### Which of the indium-doped crystals has the wanted change in volume per atom?

We search 12 indium-doped crystals for a change in volume per atom of 3.2 %, within 0.2 %, calculating one candidate after another with r2SCAN as implemented in VASP.

Each candidate's distance to the site's neighbours has been calculated before, and the values are gathered here.

| candidate | crystal structure | defect | mean distance to neighbours (Å) |
|---|---|---|---|
| Zr3TiSi4 | Pm | In-doped, cell of 32 atoms | 2.805 |
| SnPb3S4 | Cmmm | In-doped, cell of 32 atoms | 2.948 |
| BN | zinc blende | In-doped, cell of 54 atoms | 1.910 |
| KNiF3 | cubic perovskite | In-doped, cell of 30 atoms | 2.114 |
| Si2GeSn | Pmm2 | In-doped, cell of 24 atoms | 2.734 |
| Si3GeC2 | Cm | In-doped, cell of 24 atoms | 2.177 |
| Co2NiS4 | spinel | In-doped, cell of 28 atoms | 2.411 |
| Ge2SiN4 | spinel | In-doped, cell of 28 atoms | 2.146 |
| Si7SnC8 | Cm | In-doped, cell of 32 atoms | 2.145 |
| Cr2AlC | P6_3/mmc | In-doped, cell of 32 atoms | 2.781 |
| Mg16ScAl12 | I-43m | In-doped, cell of 29 atoms | 3.265 |
| Si7Ge2C3 | Cm | In-doped, cell of 36 atoms | 2.479 |

Looking at earlier results for indium-doped crystals, a larger distance to the site's neighbours usually comes with a smaller change in volume per atom. The search makes use of this.

1. First up is In-doped KNiF3, which gives 6.2 %.
2. Since the result is above the target, the next candidate should have a larger distance to the site's neighbours. We pick In-doped Si2GeSn (2.734 Å), which gives 2.0 %.
3. From a linear estimate based on the last two results, the target lies at a distance to the site's neighbours of about 2.557 Å. Among those left, In-doped Si7Ge2C3 is nearest (2.479 Å) and gives 1.1 %.
4. Here the trend fails: In-doped Si7Ge2C3 lands further from the target, so factors other than the distance to the site's neighbours must play a part. The search goes on. Since the result is below the target, the next candidate should have a smaller distance to the site's neighbours. We pick In-doped Si7SnC8 (2.145 Å), which gives 3.0 %.

It therefore matches the target of 3.2 %, and the search is complete.